**Matching a wanted strain normal to the plane for Al4AsP3 (I-42m) by adjusting the biaxial strain in the (001) plane**

For Al4AsP3 (I-42m), which biaxial strain in the (001) plane brings the strain normal to the plane to 0.5 %, within 0.1 %? Each trial is an LDA calculation in CP2K 2026.2. The available settings are -1, -0.5, +0.5 and +1 %. There are no runs at any other setting.

Starting point: +0.5 %, which gives -0.5 %.

The value so far is too low. Since a crystal that is stretched in a plane usually gets thinner across it, the next setting to try is -0.5 %, on the side that this points to. It gives 0.5 %.

That meets the target of 0.5 % within the tolerance, which ends the search.